# Crystals with the wurtzite structure screened for a prescribed lattice parameter a

This section describes a search among 11 crystals with the wurtzite structure for a lattice parameter a of 3.87 Å, with a tolerance of 0.05 Å. Calculations are performed with optB86b-vdW in VASP 6.6.1, one candidate at a time.

Before the search, the mean atomic mass of each candidate is already available, as shown in the following table.

| candidate | mean atomic mass (u) |
|---|---|
| SnC | 65.36 |
| InAs | 94.87 |
| CdS | 72.23 |
| NbN | 53.46 |
| CdSe | 95.69 |
| GaAs | 72.32 |
| AlAs | 50.95 |
| SiC | 20.05 |
| LiCl | 21.20 |
| ZnTe | 96.49 |
| BeS | 20.54 |

Earlier results for crystals with the wurtzite structure show that those with a higher mean atomic mass mostly have a larger lattice parameter a. This is used to guide the choice of candidates.

The search starts with BeS, which gives 3.43 Å. A higher mean atomic mass is sought in the next candidate because the last result lies below the target. This leads to AlAs, with 50.95 u, which gives 4.03 Å. The last result exceeds the target. A candidate with a lower mean atomic mass is therefore calculated: LiCl (21.20 u), which yields 3.89 Å. The target is thereby met within the tolerance, and this crystal is taken as the one looked for.